The question is which of 13 crystals of space group Cmmm that contain sulfur has a density of 4.5 g/cm³, within 0.1 g/cm³. I calculated the density with PBE in SIESTA, one candidate at a time. The table lists the mean atomic mass of each candidate, which was known beforehand:

```
candidate	mean atomic mass (u)
Mg4TeSeS2	46
GePbS4	68
MoSnS4	57
SrLi2TaNbS7	50
ZrMoS4	53
RuSnS4	58
HfMoS4	67
TiMoS4	45
ZrTi3S8	41
RuSiS4	43
TaVS5	56
W3S8	73
TiSnS4	49
```

For crystals of space group Cmmm that contain sulfur, earlier results suggest that those with a higher mean atomic mass mostly have a higher density too. That helps narrow down which candidate to try. First up: TiMoS4, with a density of 3.9 g/cm³. Too low. Moving to a higher mean atomic mass, the next candidate is ZrMoS4 (53 u), which gives 4.1 g/cm³. Going by a straight line through the last two results, the target sits at roughly 69 u in mean atomic mass. Next is GePbS4 (68 u), the closest match left, at 4.6 g/cm³. This one meets the target of 4.5 g/cm³, so the search ends here after three runs.